The question is which of 9 crystals that contain sodium has a bulk modulus of 136 GPa, within 5 GPa. The bulk modulus is calculated one candidate at a time with PBE in the unnamed plane-wave code.

The candidates and their formation energies, known from earlier calculations, are shown in the table below.

| candidate | formation energy (eV/atom) |
|---|---|
| Na3PSe2S2 (Fmm2) | -0.83 |
| KNaPb7 (P3m1) | -0.06 |
| NaLiSc2Te4 (P4/mmm) | -1.03 |
| Na2FeCoF6 (C2/m) | -2.18 |
| KNaTaAsO6 (F-43m) | -1.94 |
| Na3SbSe3S (R3m) | -0.74 |
| Na2CdGe (F-43m) | -0.10 |
| Na2LiTlTe3 (P4/mmm) | -0.50 |
| Na2CaIN (P4/mmm) | -0.61 |

For crystals that contain sodium, earlier results link the formation energy and the bulk modulus. Where the formation energy is higher, the bulk modulus is mostly lower. This guides the selection. The first candidate is KNaPb7. Its bulk modulus comes out as 23 GPa. The value is below the target. The next candidate needs a lower formation energy. KNaTaAsO6 has -1.94 eV/atom and gives 180 GPa. The result exceeds the target. So we choose NaLiSc2Te4, whose formation energy is higher at -1.03 eV/atom. Its result is 46 GPa. The search ends here without a match. The results so far and the search rule place the wanted crystal at a formation energy between -1.94 eV/atom and -1.03 eV/atom. None of the untried candidates has a formation energy in that range. The closest result was that of KNaTaAsO6, at 180 GPa.